For ZrCl4 (P2/c), we search for the strain along [100] under uniaxial stress that yields a transverse strain of -0.7 %, allowing a deviation of 0.1 %. Each trial is a calculation with PBE+D3(BJ) in VASP 6.6.1. The settings available for the runs are limited to -2.4, -1.2, +1.2 and +2.4 %.

At +1.2 %, the initial run gives a value of -0.3 %.

The result up to this point is too high. It is known that a crystal that is stretched in one direction usually shrinks across it, so the setting has to be shifted accordingly, and with +2.4 % the calculation gives -0.7 %.

With this result inside the tolerance, the search stops, having taken two runs in total.